**Identifying a crystal with a prescribed mean nearest-neighbour distance among crystals of space group Cm**

The goal was to identify which of 13 crystals of space group Cm has a mean nearest-neighbour distance of 1.767 Å to within 0.020 Å. For this purpose, the mean nearest-neighbour distance was calculated with r2SCAN in VASP, one candidate after another. The mean atomic mass of each candidate is already known and is listed in the following table.

| candidate | mean atomic mass (u) |
|---|---|
| BaSrP2O6 | 38.29 |
| Zn2Cd3Se2S3 | 72.21 |
| AlGa2As3 | 65.20 |
| SnPbBiSbCl2O4 | 79.15 |
| Si4SnC | 40.51 |
| Zn4Te2SeS | 78.47 |
| Hf2CoNi3Si4 | 70.43 |
| Ge2SnS3 | 60.02 |
| MgCd2Te2Se | 97.22 |
| Cd2GeSnAsP3 | 73.00 |
| Y3Al2In3N8 | 48.57 |
| Ge8Te5Se3 | 91.00 |
| Ta2Nb2CN3 | 75.22 |

Among crystals of space group Cm, earlier results indicate that a higher mean atomic mass is mostly accompanied by a larger mean nearest-neighbour distance. This relation was used to select the next candidate.

The first candidate, SnPbBiSbCl2O4, gives a mean nearest-neighbour distance of 2.400 Å. This is above the target, so we turned to a crystal with a lower mean atomic mass, namely BaSrP2O6 (38.29 u), which gives 1.760 Å. This crystal is therefore the one sought, and the search ended after two runs.